I want to find the biaxial strain in the (001) plane at which Pd4Se (P-42_1c) has a mean nearest-neighbour distance of 2.465 Å, to within 0.001 Å. The runs use PBEsol in GPAW. The calculations can be set up at -1, -0.5, 0, +0.5 and +1 %, and at no other settings.

First run: at 0 %, the value is 2.458 Å.

The value so far is too low. Since stretching a crystal usually moves its atoms apart, the next run moves to +0.5 %, which gives 2.465 Å. The result is within the tolerance, so no further runs are needed. The search took two runs in total.